Which of 10 crystals of space group C2/m reaches a volume per atom of 10.76 Å³, within 0.30 Å³? We compute candidates one by one using PBEsol in Quantum ESPRESSO.

We already have the mean atomic mass of each candidate, listed here:

```
candidate,mean atomic mass (u)
ScAl5N6,21.99
LaScO3,46.37
LaSc6AlN8,34.23
NaLi2Co3O6,25.81
YSc2GaN4,38.07
BaBiO3,78.86
Zr4ZnPt,104.23
HfMo3N4,65.30
Y6ScGaN8,47.51
NaCuO2,29.63
```

The choice follows a trend from earlier results: in crystals of space group C2/m, the mean atomic mass and volume per atom mostly rise together, so a higher mean atomic mass points to a larger volume per atom. Starting candidate LaSc6AlN8. Result: 11.74 Å³. Since the value is too high, we try NaLi2Co3O6, which has a lower mean atomic mass (25.81 u). Result: 8.45 Å³. We fit a straight line to the last two results and find a mean atomic mass of about 31.72 u. Among the rest, NaCuO2 (29.63 u) is nearest. It gives 11.54 Å³. The search stops here after three runs. The results so far and the search rule put the wanted mean atomic mass between 25.81 u and 29.63 u, but none of the untried candidates falls in that range. The closest result is 11.54 Å³ for NaCuO2.